Maximum zone-centre phonon frequency without LO shift as a criterion for choosing among crystals of space group P2_1/m

Calculations with PET-OMat-S in UPET 0.3.1 are made, one candidate after another, to find which of 13 crystals of space group P2_1/m reaches a maximum zone-centre phonon frequency without LO shift of 827 cm⁻¹ within 30 cm⁻¹.

Listed below is the mean nearest-neighbour distance of each candidate, as found in earlier calculations.

| candidate | mean nearest-neighbour distance (Å) |
|---|---|
| Ir2SiGe | 2.45 |
| HfNb | 2.87 |
| Si3Ge | 2.38 |
| Si3P2N2 | 1.89 |
| YSc2N3 | 2.27 |
| HfTiCo2Si2 | 2.42 |
| NiPt3Si4 | 2.38 |
| SiGeSnN4 | 1.82 |
| InAu2Sb | 2.85 |
| Ni2SiGe | 2.32 |
| Ge3P2N2 | 2.01 |
| Al3CoNi2 | 2.47 |
| NiRuGe2 | 2.42 |

For crystals of space group P2_1/m, previous results indicate that the maximum zone-centre phonon frequency without LO shift is mostly lower where the mean nearest-neighbour distance is larger. The choice of the next candidate is based on this trend.

1. The first calculation concerns NiPt3Si4, and the result is 411 cm⁻¹.
2. The value lies below the target. The search therefore turns to Si3P2N2, whose mean nearest-neighbour distance of 1.89 Å is smaller, and obtains 972 cm⁻¹.
3. The last two results, joined by a straight line, suggest a mean nearest-neighbour distance of about 2.02 Å. Among the candidates not yet calculated, Ge3P2N2 (2.01 Å) is closest. It gives 808 cm⁻¹.

This crystal is the one sought, and the search concludes after three runs.